Question: at which biaxial strain in the (0001) plane does the product of resistivity and mean free path of Ca2N (R-3m) reach 31.2 ×10⁻¹⁶ Ω m², within 0.1 ×10⁻¹⁶ Ω m²? Calculations with PBEsol in VASP answer it. Only the settings -1.5, -0.75, 0, +0.75 and +1.5 % are available for runs.

First run: 0 %, giving 31.5 ×10⁻¹⁶ Ω m². This is too high, and one run does not show which way to go. A second run at -0.75 % gives 31.4 ×10⁻¹⁶ Ω m². A straight line through the last two runs reaches the target at about -2.25 %. The nearest available setting is -1.5 %, which gives 31.1 ×10⁻¹⁶ Ω m². The result is close enough to 31.2 ×10⁻¹⁶ Ω m², and the search is complete after three runs.